### Finding the share of In replaced by Al that gives In2HgSe4 (I-4) a chosen band gap

Which share of In replaced by Al gives In2HgSe4 (I-4) a band gap of 1.79 eV, within 0.05 eV? This is found by calculation, with HSE06@PBE in GPAW 26.7.0. Crystal structures were relaxed with PBEsol before these calculations. The choice is restricted to 0, 25, 50, 75 and 100 %.

The first run, at 75 %, gives 2.14 eV. That is too high, and one run does not show which way to go. A second run at 100 % gives 2.41 eV. A straight line through the two latest points meets the target at roughly 43 %. Next is 50 %, the nearest available, giving 1.76 eV. That meets the target of 1.79 eV within the tolerance, so no further runs are needed.